# Screening crystals that contain sulfur by effective hole mass

Which of 8 crystals that contain sulfur has an effective hole mass of 1.385 mₑ, within 0.050 mₑ? The effective hole mass is calculated for one candidate at a time, with TPSS in VASP. The structures were relaxed beforehand with r2SCAN+D3(BJ), a different method. From earlier calculations, we already have the band gap for each candidate:

| candidate | structure | band gap (eV) |
|---|---|---|
| ZrHf2Se4S2 | Cm | 0.663 |
| HfSnSe3S | P3m1 | 0.368 |
| W3MoS12 | P4 | 0.876 |
| In3TeSeS | Cm | 0.677 |
| WMoS6 | P4cc | 0.941 |
| In4Se3S | Cm | 0.674 |
| HfSn3S8 | C2/m | 0.683 |
| Sn2Se3S | Pc | 0.794 |

Earlier results for crystals that contain sulfur show a trend. Those with a larger band gap mostly have a larger effective hole mass. This guides the choice.

For WMoS6, the first candidate, the calculation gives 1.510 mₑ.

Above target, so the search turns to a smaller band gap. W3MoS12 has 0.876 eV and gives 1.669 mₑ.

W3MoS12 did not follow the trend. Its result lies further from the target. Clearly band gap is only part of the picture. The search goes on. With the result above the target, we continue with Sn2Se3S, whose band gap is smaller at 0.794 eV. It gives 1.355 mₑ.

This is within the tolerance. It is the crystal we were looking for.